Our aim was to tune the strain along [010] under uniaxial stress until the maximum atomic spin moment of FeCoB2 (Pmn2_1) came within 0.009 μB of 1.156 μB. All runs were done in GPAW with PBEsol. The runs were limited to -3, -1.5, 0, +1.5 and +3 %, so no other settings were available to us.

We started at 0 % and got 1.107 μB. The value is below the target, but from a single run we do not know in which direction to move. A second run at -3 % gives 1.030 μB. A straight line through the last two runs reaches the target at about +1.9 %. The nearest setting we can use is +1.5 %, and it gives 1.157 μB. That does it. +1.5 % gives 1.157 μB, and we reached the target of 1.156 μB in three runs.